Question for this entry: at which pressure does the lattice parameter c of AlS (P6_3/mmc) come to 15.6050 Å (within 0.0700 Å)? I answer it with HSE06+D3 runs in VASP. My runs have to be done at one of 0, 1.5, 3 and 6 GPa.

The first run, at 0 GPa, gives 16.2014 Å.

Result is too high. From physics, pressure usually shortens the lattice parameters. Next I ran 1.5 GPa, and it gave 15.5834 Å. This one is within tolerance: 15.5834 Å at 1.5 GPa, after two runs.